Search among crystals of two elements for a target density

This section searches 13 crystals of two elements for a density of 4.625 g/cm³, within 0.700 g/cm³. Each candidate is calculated in turn with PBE in the unnamed plane-wave code. The following table gives the mean atomic mass of each candidate, known beforehand.

```
candidate           mean atomic mass (u)
AlO (Pm-3m)                           21
Cs3Pt (Cu3Au type)                   148
Ge2F3 (Cmmm)                          40
Cs2Ge3 (Pm-3m)                        97
Be7S (P-6m2)                          12
Rh3Os5 (P1)                          157
TlAs2 (fluorite)                     118
CsGa (P4/mmm)                        101
MoP (P-6m2)                           63
BiO5 (I222)                           48
Al2H3 (P-3m1)                         11
ScS4 (P6/mmm)                         35
Pt8H (P-3m1)                         174
```

Among crystals of two elements, a higher mean atomic mass mostly goes with a higher density. The search uses this to pick candidates.

1. The first run is for Pt8H. It gives 20.103 g/cm³.
2. The value is above the target. The next candidate should have a lower mean atomic mass. AlO has 21 u, and it gives 3.462 g/cm³.
3. A straight line through the last two results puts the target at a mean atomic mass of about 32 u. Among the remaining candidates, ScS4 comes nearest, at 35 u. It gives 2.701 g/cm³.
4. For ScS4, the value went the wrong way. The mean atomic mass alone does not decide the outcome. The search continues. To raise the result, a candidate with a higher mean atomic mass is selected, namely BiO5 (48 u). It yields 6.157 g/cm³.
5. A linear estimate gives about 42 u for the mean atomic mass. Among the remaining crystals, Ge2F3 at 40 u is nearest. It gives 4.350 g/cm³.

The target of 4.625 g/cm³ is reached within the tolerance. This crystal is the answer, found after five runs.